# Search among crystals that contain carbon by maximum zone-centre phonon frequency without LO shift

Calculations with PET-OMAD-S in UPET 0.3.1, done for one candidate at a time, are used to find which of 11 crystals that contain carbon has a maximum zone-centre phonon frequency without LO shift of 394.7 cm⁻¹, within 30.0 cm⁻¹.

Known values of mean atomic mass for all candidates:

\begin{tabular}{lr}
\hline
candidate & mean atomic mass (u) \\
\hline
WSi3C4 (P3m1) & 39.5 \\
Ti3CN2 (Immm) & 30.6 \\
CaC2 (P-1) & 21.4 \\
GeC (R-3m) & 42.3 \\
TiTa2VC4 (C2/m) & 63.6 \\
La3C2I (P-3m1) & 94.6 \\
YNi2B2C (I4/mmm) & 40.0 \\
Zr2MoC2N (P3m1) & 52.7 \\
GeSn2C2 (R3m) & 66.8 \\
V3Al2WC2 (P3m1) & 51.8 \\
TiTaC2 (P4/mmm) & 63.2 \\
\hline
\end{tabular}

For crystals that contain carbon, earlier results point to a trend: a higher mean atomic mass mostly comes with a lower maximum zone-centre phonon frequency without LO shift. The choice of candidates follows it.

For TiTaC2, the first candidate, the result is 654.5 cm⁻¹.

This is too high, so a crystal with a higher mean atomic mass comes next: GeSn2C2, whose mean atomic mass is 66.8 u. It gives 765.5 cm⁻¹.

For GeSn2C2, the value moved the wrong way despite the mean atomic mass, which shows that the mean atomic mass does not decide everything. The search continues from here. For La3C2I, chosen for its higher mean atomic mass of 94.6 u after a result that was too high, the calculation gives 399.7 cm⁻¹.

With this crystal found, the search is complete after three runs.